Target: a uniaxial stress of 8.275 GPa for TaWMo (Fmm2), within 1.000 GPa. Setting: strain along [100] under uniaxial stress. Method: PBE in VASP 6.6.1. Calculations are available only at -3, -1.5, +1.5 and +3 %.

We start at -3 %. This gives -10.580 GPa. Because more stretching needs more tensile stress, a result that is too low points to +1.5 %. That setting gives 4.784 GPa. A straight line through the last two points meets the target near +2.5 %. We take +3 %, the nearest setting, which gives 8.912 GPa. The target is reached within the tolerance. In total, three runs were made.